I go through 10 crystals of space group P6_3mc that contain carbon one by one, calculating the bulk modulus with PET-OMat-S in UPET, until one is within 3.00 GPa of 191.17 GPa. Earlier calculations give the following mean nearest-neighbour distance for the candidates:

| candidate | mean nearest-neighbour distance (Å) |
|---|---|
| MoSi2C3 | 1.9138 |
| VSiC2 | 1.9147 |
| VAlC2 | 1.9145 |
| NbAlC2 | 2.0372 |
| TaAlC2 | 2.0344 |
| VInC2 | 1.9617 |
| Sc5C3N | 2.1490 |
| GeSn3C2 | 2.2901 |
| SiC | 1.8944 |
| TaAlMoC | 2.3019 |

My choice follows earlier results for crystals of space group P6_3mc that contain carbon, in which a larger mean nearest-neighbour distance mostly came with a lower bulk modulus. I start with Sc5C3N: 117.57 GPa. The result is too low. Next is SiC, with a mean nearest-neighbour distance of 1.8944 Å, which is smaller. It gives 212.85 GPa. Drawing a straight line through the last two points, I expect the target near a mean nearest-neighbour distance of 1.9523 Å. I take VInC2 (1.9617 Å) and get 132.12 GPa. Taking the last two results as a straight line, the target lies at a mean nearest-neighbour distance near 1.9125 Å, so I calculate MoSi2C3 (1.9138 Å) next: 203.43 GPa. The linear estimate from the last two results is a mean nearest-neighbour distance of roughly 1.9220 Å. The closest remaining candidate is VSiC2, at 1.9147 Å. Result: 190.95 GPa. It matches 191.17 GPa within the tolerance, so this is the crystal I wanted.